**Finding the pressure that gives ZrCr3N4 (Cmmm) a chosen lattice parameter b**

For ZrCr3N4 (Cmmm), the question is at which pressure the lattice parameter b reaches 8.38 Å, within 0.01 Å. Calculations with CHGNet 0.3.0 in the chgnet package answer it one run at a time. Only the following settings can be computed: 0, 3, 6 and 9 GPa.

A first calculation at 0 GPa yields 8.52 Å.
The value so far is too high. Since pressure usually shortens the lattice parameters, the next setting to try is 3 GPa, on the side this points to. It gives 8.44 Å.
A linear estimate from the last two runs puts the target near 5.2 GPa. The nearest setting we can use is 6 GPa, and it yields 8.38 Å.
This is close enough to the target of 8.38 Å, so the search stops after three runs.